This part of the data set records a search for the pressure that brings the lattice parameter a of H5C9SClO (P-1) to 3.767 Å, to within 0.009 Å, using calculations with rVV10 in the unnamed code. The settings available for runs are 0, 0.5, 1 and 2 GPa, and each run uses exactly one of them.

The initial run is made at 0 GPa and gives 3.824 Å. The value so far was too high, and since pressure usually shortens the lattice parameters, the search moved to 1 GPa, which gave 3.717 Å. According to a linear estimate based on the last two runs, the target is reached at about 0.53 GPa. The nearest available setting is 0.5 GPa, where the result is 3.768 Å. As this lies within the tolerance of the target, the search ended at this point.